**Selecting from crystals with the zinc-blende structure by band gap**

Which of 12 crystals with the zinc-blende structure has a band gap of 5.31 eV, within 0.20 eV? We calculate the band gap one candidate at a time with PBE0@PBE in GPAW 26.7.0. Before these calculations, PBEsol relaxes the crystal structures.

For each candidate, the mean atomic mass is already known:

| candidate | mean atomic mass (u) |
|---|---|
| AlAs | 51 |
| BN | 12 |
| AlSb | 74 |
| BAs | 43 |
| ZnO | 41 |
| MgS | 28 |
| CdTe | 120 |
| GaN | 42 |
| AlP | 29 |
| GeC | 42 |
| AlN | 20 |
| LiBr | 43 |

We let earlier results guide the choice: for crystals with the zinc-blende structure, the band gap is mostly smaller where the mean atomic mass is higher. The first candidate is BAs, and its band gap comes out as 2.45 eV. Since the value is too low, we choose BN, with a lower mean atomic mass of 12 u, and obtain 6.49 eV. Fitting a straight line to the last two results places the target at a mean atomic mass of about 21 u. AlN, at 20 u, is the closest of those left, and its result is 5.24 eV. With this the target 5.31 eV is reached, and this crystal is our answer. The search uses three runs.